Which of the 13 crystals that contain gallium has a formation energy of -2.301 eV/atom, give or take 0.090 eV/atom? I checked one candidate at a time with PBEsol calculations in the unnamed plane-wave code.

The table below collects the volume per atom of the candidates from earlier calculations.

```
candidate     structure  volume per atom (Å³)
Ga3Pt             Pm-3n                 15.51
GaCuAg5Sn          Amm2                 16.65
Al2GaInSbAs3         P1                 25.54
GaCu2BSe4           I-4                 18.93
Ga6As5N            P31m                 20.28
AlGa4Sb5            R3m                 28.66
ThGa2C             R-3m                 18.57
GdGa3O6              R3                 10.73
Ga3AlN4            Amm2                 11.65
LaYGa2O6          I-42m                 11.24
GaAgSn              R3m                 20.58
GaCu2BS4          I-42m                 15.91
AlGaIn2Te4         I222                 28.10
```

To choose, I relied on what earlier results show for crystals that contain gallium: where the volume per atom is larger, the formation energy is mostly higher too.

Starting with AlGa4Sb5, I got a formation energy of -0.119 eV/atom. Since the result was too high, I moved to a crystal with a smaller volume per atom, Ga3Pt (15.51 Å³), and got -0.298 eV/atom. To bring the value down, I chose GdGa3O6, with a smaller volume per atom of 10.73 Å³, and it gave -2.271 eV/atom. So the answer is GdGa3O6, at -2.271 eV/atom. It took three runs.